### Finding the pressure that gives VMoSe3S (P3m1) the wanted lattice parameter c

We're searching for the pressure that gives VMoSe3S (P3m1) a lattice parameter c of 12.17 Å, plus or minus 0.03 Å, by running PBE+D3(BJ) in the unnamed code at several settings. We can only run the calculation at a fixed set of settings, namely 0, 1, 2 and 3 GPa.

Starting at 3 GPa, the result is 11.99 Å. The value so far is too low. We know that pressure usually shortens the lattice parameters, so the next setting should lie on the side that corrects this. That points to 1 GPa, which gives 12.22 Å. Somewhere between 1 GPa and 3 GPa the target must be reached, so we try 2 GPa next and get 12.09 Å. Between 1 GPa and 2 GPa there is no other setting to try, and the target of 12.17 Å lies between their results. Neither is within the tolerance. The best we have is 1 GPa, with 12.22 Å. A straight-line interpolation suggests the target would sit near 1.4 GPa.